We seek the biaxial strain in the (0001) plane at which Sc2Ge2Te5 (P-3m1) has an effective electron mass of 0.599 mₑ, to within 0.010 mₑ, and we use rVV10 in Quantum ESPRESSO to find it. Our calculations admit no settings other than -3, -2, -1 and 0 %.

A first calculation at 0 % returns 0.489 mₑ. The search begins at one end of the available settings. The result lies below the target, which points the search inward. The run with -2 % follows and gives 0.594 mₑ. The result is close enough to the target of 0.599 mₑ, so no further run is needed.